# Setting the maximum zone-centre phonon frequency without LO shift of GaS (single layer) by biaxial strain in its plane

We need the biaxial strain in its plane that brings the maximum zone-centre phonon frequency without LO shift of GaS (single layer) to 339.7 cm⁻¹, within 1.0 cm⁻¹. Runs are made with RPBE in GPAW. The calculations cover -1.2, 0, +1.2 and +2.4 %. No other settings are available.

Start at 0 %. Result: 348.3 cm⁻¹. Above target. We try +1.2 % to learn which way to move. It gives 340.1 cm⁻¹. That meets the target of 339.7 cm⁻¹ within the tolerance. No further runs are needed.